The task is to find the biaxial strain in the (010) plane that brings the density of Ti3GeO8 (Cmmm) to 4.75 g/cm³, within 0.02 g/cm³. Calculations with MACE-MPA-0 in MACE answer it. At present the workflow accepts just the settings -2.4, -1.2, 0, +1.2 and +2.4 %.

Our first run uses 0 % and returns 4.57 g/cm³.

The last run leaves the value too low. It is known that stretching a crystal usually lowers its density. Accordingly, the next run takes -2.4 %, giving 4.76 g/cm³.

That meets the tolerance, and the search for 4.75 g/cm³ ends here.